Which of 15 crystals of two elements has a minimum direct gap of 3.5 eV, within 0.2 eV? We calculate the minimum direct gap for one candidate at a time with PBEsol+D3(BJ) in SIESTA 5.4.2. The mean atomic mass of every candidate is known in advance. It is listed below.

| candidate | mean atomic mass (u) |
|---|---|
| MgSe (zinc blende) | 51.64 |
| Ga2O3 (Cmcm) | 37.49 |
| Al2O3 (R-3c) | 20.39 |
| PbSe (zinc blende) | 143.09 |
| SiO2 (P6_222) | 20.03 |
| AlAs (wurtzite) | 50.95 |
| InTe (P6_3/mmc) | 121.21 |
| MgI2 (R-3m) | 92.70 |
| Na2O (rutile) | 20.66 |
| Na2S (antifluorite) | 26.01 |
| Si3N4 (P6_3/m) | 20.04 |
| CdSe (zinc blende) | 95.69 |
| CaF2 (fluorite) | 26.02 |
| Al2O3 (C2/m) | 20.39 |
| LuF3 (P-3m1) | 57.99 |

A guide for crystals of two elements: when the mean atomic mass is higher, the minimum direct gap is mostly smaller. Earlier results show this.

The first calculation, for LuF3, gives a minimum direct gap of 6.9 eV.

The value is too high. Next comes InTe, whose mean atomic mass is higher, at 121.21 u. It gives 0.4 eV.

Assuming a straight line through the last two results, the target lies at a mean atomic mass of about 91.06 u. We pick MgI2, whose mean atomic mass of 92.70 u is closest, and get 3.5 eV.

This crystal fits. No further candidate is needed.